Target: a mean nearest-neighbour distance of 1.9470 Å ± 0.0006 Å for TiO2 (P4_2/mnm). Parameter varied: shear strain between [110] and [001]. Method: PBEsol, GPAW 26.7.0. The available settings are limited to 0, +1.8, +3.6 and +5.4 %, and each run uses one of these.

First setting: +3.6 %. Result: 1.9388 Å. The value falls short of the target, and one run does not show which way to go, so +1.8 % is tried next. It gives 1.9427 Å. A straight line through the last two runs reaches the target at about -0.2 %. The nearest available setting is 0 %, which gives 1.9467 Å. That lies within the tolerance, and no further runs are needed.